## Matching a chosen effective electron mass within crystals of space group Cm

Runs with r2SCAN+rVV10 in the unnamed plane-wave code are made on 8 crystals of space group Cm, one candidate at a time, to find one with an effective electron mass of 0.184 mₑ to within 0.020 mₑ. These runs used structures relaxed previously with PBE.

From earlier work, the band gap of each candidate is as follows.

| candidate | band gap (eV) |
|---|---|
| Zn2Al3GaO8 | 2.71 |
| ZnSnBi2O6 | 2.19 |
| SiGeSnN4 | 1.52 |
| ScZn2Al3O8 | 3.30 |
| Sc2AlGaInN5 | 2.16 |
| AlGa3In3BN8 | 0.94 |
| Ga3In3B2N8 | 0.43 |
| Al2Ga3In3N8 | 1.08 |

As a guide: in earlier results for crystals of space group Cm, a larger band gap usually came with a larger effective electron mass.

A first run on AlGa3In3BN8 returns an effective electron mass of 0.139 mₑ.

That is too low, so a crystal with a larger band gap is next: SiGeSnN4, whose band gap is 1.52 eV. It gives 0.192 mₑ.

That is the one. Two runs in all.